Finding the biaxial strain in the (0001) plane at which GaInSeS (P-6m2) has the desired in-plane stress

The aim is to find the biaxial strain in the (0001) plane at which the in-plane stress of GaInSeS (P-6m2) comes to 0.86 GPa, within 0.20 GPa. Calculations with PBE+D3(BJ) in VASP are used for this. Calculations are possible at -2, -1, +1 and +2 % and at no other settings.

At +2 %, the first calculation yields 1.82 GPa. As more stretching needs more tensile stress, and the present result is too high, the setting −1 % lies on the appropriate side. Its run gives −1.02 GPa. Drawing a straight line through the last two results places the target at about +1.0 %. The run is made at +1 %, the nearest setting, and gives 0.94 GPa. The target is 0.86 GPa, and this result falls within the tolerance. The search ends after three runs.